Goal: find the thickness of a film with (100) faces that brings the mean nearest-neighbour distance of Si2CN4 (Aea2) to 1.468 Å within 0.001 Å, using PET-OMat-S+D3(BJ) calculations in UPET. Runs are available only at 5.5, 8.3, 11 and 13.8 Å.

A first calculation at 8.3 Å yields 1.480 Å.

This is above the target, but one run alone does not show the trend. The second run, at 5.5 Å, gives 1.467 Å. This value is acceptable, and I stopped the search.